The aim of this series is to determine at which strain along [010] under uniaxial stress the volume per atom of ZrSn3S8 (C2/m) reaches 22.25 Å³, within 0.01 Å³. Calculations with MACE-MPA-0+D3(BJ) in MACE are used to answer this. The runs are restricted to -0.5, 0, +0.5 and +1 %, and no other settings are available.

The initial run was made at +0.5 % and produced 22.20 Å³. It is established that stretching a crystal usually gives it more volume. Given that the value so far is too low, the next setting to examine is +1 %, and its result is 22.25 Å³. The result is within the tolerance, so no further runs are required.